I have 10 crystals of four elements to choose from and want one with a minimum direct gap of 2.708 eV, within 0.200 eV. The minimum direct gap is calculated with r2SCAN+D4 in the unnamed plane-wave code, candidate by candidate. I start from the volume per atom of each candidate, known from earlier calculations:

| candidate | volume per atom (Å³) |
|---|---|
| GaInSeS (P-6m2) | 25.564 |
| Al2Ga2SiO8 (C2/m) | 10.002 |
| Zn2GaIn3O8 (R-3m) | 12.011 |
| Li3Al2GaO6 (C2/m) | 8.186 |
| AlGa3As2P2 (R3m) | 21.282 |
| AlIn3As2P2 (R3m) | 25.407 |
| In6Te2Se3S (Cm) | 31.636 |
| Ba4Cu2Se3O3 (Cm) | 23.431 |
| Al2GaAs2P (P3m1) | 21.804 |
| Al5Ga3As4P4 (Cm) | 21.898 |

For crystals of four elements, earlier results suggest that the minimum direct gap is mostly smaller where the volume per atom is larger. I let this guide the search.

1. I start with Ba4Cu2Se3O3, whose minimum direct gap comes out as 0.529 eV.
2. The value falls short of the target, so I move to Al2Ga2SiO8, whose volume per atom of 10.002 Å³ is smaller. The calculation gives 4.537 eV.
3. Too high, so the next candidate should have a larger volume per atom. I pick AlGa3As2P2, with 21.282 Å³, which gives 1.629 eV.
4. That is too low, so I turn to a crystal with a smaller volume per atom: Zn2GaIn3O8, whose volume per atom is 12.011 Å³. It gives 2.130 eV.

Here the search comes to an end with no crystal found. Everything I have computed, read together with the rule I followed, points to a volume per atom between 10.002 Å³ and 12.011 Å³. None of the candidates I have left untried lies there. The closest value came from Zn2GaIn3O8, with 2.130 eV.